Search among crystals of four elements for a crystal with a set minimum direct gap

It is to be found which of 13 crystals of four elements reaches a minimum direct gap of 1.2 eV to within 0.2 eV. For this, HSE06@PBE calculations in GPAW are run on one candidate at a time. Prior to these calculations, all structures were relaxed with PBEsol. The following table gives the mean atomic mass, already known, for each candidate.

```
candidate	mean atomic mass (u)
ZnCdC2O6 (R-3)	29.78
BaMgC2O6 (R-3m)	28.17
SiGe2SnO8 (C2)	35.00
Mg6TeSeS4 (P3m1)	40.05
HfSiCO6 (P1)	34.95
MgHg2PbS4 (P3m1)	95.12
SrHf2PbO6 (Amm2)	74.78
Cs2Pb2I3Br3 (Pmmm)	130.06
LiHgAs3O6 (R3)	48.03
RbCSN (Pbcm)	35.89
BaSr3Si4N8 (Cm)	39.04
BaLi2Ta2O7 (I4/mmm)	52.09
BaAl2Si2O8 (P-3)	28.88
```

In choosing candidates, use is made of earlier results for crystals of four elements, in which a smaller minimum direct gap was mostly found where the mean atomic mass was higher.

A first calculation was made for SiGe2SnO8, giving 4.8 eV. The last result lies above the target, which points to a crystal with a higher mean atomic mass. MgHg2PbS4, at 95.12 u, produces 1.3 eV. This is the crystal that was looked for, and no further candidates are examined. In total, two runs were required.